# Searching among crystals of space group F-43m for a given density

The task is to find which of 14 crystals of space group F-43m has a density of 12.944 g/cm³, within 0.300 g/cm³. The density is calculated for one candidate at a time, with PBEsol in VASP. Each candidate's mean atomic mass is known already. These values are listed below.

```
candidate    mean atomic mass (u)
NbTeS                          84
BaSrNiBiO6                     59
LiYCu4                         58
ErInNi4                        86
Li5SbO                         25
CsRbAgAuCl6                    74
Cu2AuSb                       111
Li2MgCd                        38
MnGa4FeO8                      37
CaLiGa2                        47
Ag2PtSn                       132
CoNiCuSn                       75
LiPdRhBi                      106
Li2PdSb                        61
```

For crystals of space group F-43m, earlier results indicate that the mean atomic mass and the density mostly rise together, with a higher mean atomic mass going with a higher density. We let this guide the search. Beginning with Cu2AuSb, we find a density of 11.342 g/cm³. The value is too low. A higher mean atomic mass should help, so we take Ag2PtSn, whose mean atomic mass is 132 u, and obtain 12.740 g/cm³. This is the crystal we were looking for, so the search ends here after two runs.